### Minimum direct gap among crystals that contain selenium

Using PBE+D3 in VASP, we calculate the minimum direct gap of 13 crystals that contain selenium one by one until we find a minimum direct gap of 0.5 eV within 0.1 eV. Keep in mind that the geometries come from a PBEsol relaxation carried out beforehand.

Below is the mean atomic mass of each candidate, known before the search starts.

```
candidate           mean atomic mass (u)
Cd2HgSeS2 (P3m1)                      95
Zn2SeS (R3m)                          60
Na3AlGeSe (Ima2)                      41
Zn4Se3S (Cm)                          66
Cd5TeSe2S2 (I-4m2)                    91
Zn2CdTe2Se (P3m1)                     96
Al2GaInSe6 (Cm)                       71
Zn3CdSe4 (Pm)                         78
Cd4Se3S (Cm)                          90
Na3AlSeC (Ima2)                       31
In2CdSe4 (I-42m)                      94
Mg4Se3S (Cm)                          46
Na3AlSiSe (Ima2)                      34
```

Previous results for crystals that contain selenium indicate that the minimum direct gap is mostly smaller when the mean atomic mass is higher. That helps us choose among the candidates.

We start with Na3AlGeSe and obtain 0.7 eV.

The value exceeds the target, so Mg4Se3S, with a higher mean atomic mass of 46 u, comes next and gives 2.8 eV.

The result for Mg4Se3S moved away from the target, against the rule of thumb. So the mean atomic mass is not all that counts, and we continue the search. Since the value was above the target, the search moved to a higher mean atomic mass with Zn2CdTe2Se, at 96 u, which gave 0.3 eV.

Fitting a straight line to the last two results points to a mean atomic mass of about 92 u. The nearest candidate left is Cd5TeSe2S2 with 91 u, and we find 0.5 eV.

This crystal matches the target of 0.5 eV, and the search ends after four runs.